## Finding a crystal with a given maximum atomic spin moment among crystals that contain aluminium

The question is which of 13 crystals that contain aluminium has a maximum atomic spin moment of 4.59 μB within 0.20 μB. To answer it, we calculate the maximum atomic spin moment with PBE+U in VASP, taking the candidates one by one. Earlier calculations provide the volume per atom for each of the candidates, and we collect these values in the table that follows.

```
candidate    structure  volume per atom (Å³)
EuAl4Fe4Pt4     I4/mmm                  15.8
LiVAlO4           Imma                  10.0
GdAlRh            Pnma                  19.7
AlInCo2O5     P6_3/mmc                  11.8
Mn3Al4O6F6       I-43m                  15.6
GdAl3Ru          Pm-3m                  18.1
EuAl4Ga4Fe4     I4/mmm                  15.1
Al2CdCo2O7        C2/c                  13.1
Eu6Al22Sn        Fm-3m                  21.9
VAlFeO4           Imma                  10.7
RbMnAlF6          Imma                  15.4
AlFe2O4         spinel                  10.4
GdAl4Co           Pmma                  17.3
```

For crystals that contain aluminium, earlier results suggest that the volume per atom and the maximum atomic spin moment tend to rise together: a larger volume per atom mostly comes with a larger maximum atomic spin moment. This helps us choose among the candidates.

We start with AlInCo2O5, whose maximum atomic spin moment comes out as 2.70 μB. As the last result is too low, we pick RbMnAlF6, whose volume per atom of 15.4 Å³ is larger, and find 4.68 μB. The result lies close enough to the target of 4.59 μB, and this crystal is therefore the one sought.